Determination of the biaxial strain in the (001) plane that gives Fe3Co7 (Amm2) the required density

Calculations with PBEsol in VASP 6.6.1 are carried out at several settings of biaxial strain in the (001) plane in order to determine where the density of Fe3Co7 (Amm2) reaches 9.081 g/cm³, within 0.020 g/cm³. Runs can be carried out at -2, -1, 0, +1 and +2 % only.

Starting at 0 %, the value obtained is 9.119 g/cm³. The present value is too high. As stretching a crystal usually lowers its density, the appropriate next setting is +2 %. The calculation at this setting gives 8.931 g/cm³.

The target is enclosed by the runs at 0 % and +2 %. A calculation at +1 %, which lies between them, gives 9.021 g/cm³. The target of 9.081 g/cm³ lies between the results for 0 % and +1 %, which are neighbouring settings, but neither result is within the tolerance. The closer of the two is 0 %, with 9.119 g/cm³. Linear interpolation between the two results places the target at about +0.4 %.